## Search among crystals of space group I-4m2 for a given minimum direct gap

Of 11 crystals of space group I-4m2, one is sought whose minimum direct gap comes to 2.714 eV, within 0.200 eV. Each candidate is calculated in turn with r2SCAN in VASP 6.6.1.

The formation energy of each candidate is known from earlier calculations and is listed below.

| candidate | formation energy (eV/atom) |
|---|---|
| ZrSi2C3 | -0.13 |
| In2H2C | 0.65 |
| Zn5TeS4 | -0.86 |
| GeSnO4 | -1.74 |
| KGaF4 | -2.89 |
| Mg4CdO5 | -2.54 |
| KAlF4 | -3.53 |
| KInF4 | -2.75 |
| KScAg4O4 | -1.05 |
| Al3Sb2As | -0.35 |
| ScAl2InN4 | -1.12 |

Earlier results for crystals of space group I-4m2 show that those with a higher formation energy mostly have a smaller minimum direct gap. This guides the choice among the candidates.

First comes Zn5TeS4. Its minimum direct gap is 1.708 eV. The result is too low. A crystal with a lower formation energy follows, GeSnO4 at -1.74 eV/atom, and gives 2.633 eV. With 2.633 eV, GeSnO4 meets the target of 2.714 eV after two runs.